Exercise: matching a mean nearest-neighbour distance within a set of crystals that contain indium

Suppose a mean nearest-neighbour distance of 1.99 Å is required, within 0.03 Å. Which of 10 crystals that contain indium provides it? We calculate candidates one at a time, using MACE with MACE-MPA-0. The mean atomic mass of each candidate is already known and listed below.

\begin{tabular}{lrr}
\hline
candidate & structure & mean atomic mass (u) \\
\hline
In2Ni3Sn & P-6m2 & 87 \\
AlGaIn2N4 & P-42m & 48 \\
ScInCdO4 & Imma & 48 \\
LiInAg2 & Heusler & 84 \\
Mn2InAgTe4 & I-42m & 105 \\
AlGa6InN8 & P1 & 42 \\
InAuTeS & R3m & 118 \\
ZnIn2Se4 & spinel & 87 \\
Li4GaIn2Sb & R-3m & 56 \\
YScInN3 & Pmmm & 48 \\
\hline
\end{tabular}

Among crystals that contain indium, earlier results show that the mean nearest-neighbour distance is mostly larger where the mean atomic mass is higher. This rule guides the search.

For In2Ni3Sn, the first candidate, the result is 2.64 Å. To bring the result down, the search picks a crystal with a lower mean atomic mass: AlGa6InN8 (42 u). It gives 1.95 Å. To bring the value up, the next candidate has a higher mean atomic mass: AlGaIn2N4 (48 u). It returns 1.99 Å. The search ends with AlGaIn2N4 at 1.99 Å, after three runs.